This section determines the pressure that gives Ba2ZrTiSe6 (Pmm2) a volume per atom of 26.772 Å³, within 0.100 Å³, from PBE calculations in VASP 6.6.1. The available settings are limited to 0, 1.5, 3 and 6 GPa.

We start at 0 GPa and obtain 28.070 Å³.

We know that pressure lowers the volume per atom. As the present value is too high, the search continues with 3 GPa and obtains 26.709 Å³.

The result meets the target of 26.772 Å³ within the tolerance, so the search stops after two runs.

Interpolating between the runs, we estimate that exactly 26.772 Å³ is reached at about 2.86 GPa.